## Value of the number of layers for a chosen band gap in WSe2 (P6_3/mmc)

Calculations with PBE+D3(BJ) in VASP 6.6.1 are used to find the number of layers that brings the band gap of WSe2 (P6_3/mmc) to 1.27 eV, within 0.03 eV. Calculations are available only at the following settings: 1, 2, 3 and 4 layers.

The first run, at 4 layers, gives 1.01 eV. A value that is too low at an extreme setting leaves one direction open. The search moves to 3 layers, which gives 1.08 eV.

Moving further in the same direction, the run at 2 layers gives 1.27 eV. With this value inside the tolerance, the search is complete after three runs.